## Which biaxial strain in the (001) plane gives MnAlGe (P4/nmm) the wanted density

This search looks for the biaxial strain in the (001) plane at which the density of MnAlGe (P4/nmm) comes to 6.073 g/cm³, within 0.009 g/cm³, using PBEsol in the unnamed code. The available runs cover -2.25, -1.5, -0.75 and 0 % and no other settings.

At 0 %, the first calculation yields 5.949 g/cm³. The value so far is too low. Since stretching a crystal usually lowers its density, the search moves to -0.75 %, which gives 6.012 g/cm³. A linear estimate from the last two runs puts the target near -1.48 %. We run at -1.5 %, the closest available setting, and obtain 6.075 g/cm³. That is within the tolerance, which ends the search after three runs.